Calculations with HSE06 in the unnamed code are used to find, among 10 crystals that contain tin, a crystal whose band gap equals 0.26 eV to within 0.03 eV. Only one candidate is calculated at a time. The structures used here were obtained from a previous relaxation with LDA.

The following table gives the known mean atomic mass of each candidate.

```
candidate	mean atomic mass (u)
Si11Sn (R3)	36
TiSnSeO2 (Pmm2)	56
TiSnTeO2 (Pmm2)	65
Si2Ge3Sn (P3m1)	65
TiSnSO2 (Pmm2)	46
Ti3SnC4 (P-43m)	39
In2SiSnO6 (I4/m)	47
ZnSn5Se6 (Cmm2)	94
GeSnSeS3 (C2/m)	61
MgSn5Se6 (Cmm2)	91
```

Candidates were chosen with reference to earlier results for crystals that contain tin, which show that a higher mean atomic mass mostly goes with a smaller band gap. Starting with TiSnTeO2, a value of 0.00 eV is obtained. This result is too low, so a crystal with a lower mean atomic mass is taken next: TiSnSeO2, with a mean atomic mass of 56 u. It gives 0.00 eV. Since the value is too low, the search moves to a lower mean atomic mass. For TiSnSO2, with 46 u, 0.27 eV is obtained. As this value lies within the tolerance of the target, the search among the crystals was concluded with this candidate.